We want to know at which strain along [100] under uniaxial stress the maximum zone-centre phonon frequency without LO shift of NiWO4 (P2/c) reaches 872.74 cm⁻¹, within 0.50 cm⁻¹. We answer this with r2SCAN calculations in the unnamed plane-wave code. Runs are available at 0, +1, +2 and +3 % and at no other settings.

Starting at +3 %, we get a result of 865.45 cm⁻¹.

With the starting setting at the edge of what is available and its result below the target, the search can only proceed in one direction. It moves to +1 %, where the calculation returns 872.62 cm⁻¹. That is within the tolerance, and the search stops here, after two runs in total.